This search looks for the biaxial strain in the (001) plane that brings the minimum optical phonon frequency of TiO2 (I4_1/amd) to 155.97 cm⁻¹ within 3.00 cm⁻¹. All runs use PBEsol in GPAW 26.7.0. For now, the runs are limited to the settings -1, 0, +1 and +2 %.

The first run, at 0 %, gives 140.47 cm⁻¹.

That is too low, and one run does not show which way to go, so a second run follows at −1 %. It gives 155.41 cm⁻¹.

At −1 %, the result of 155.41 cm⁻¹ lies within the tolerance, so the search ends after two runs.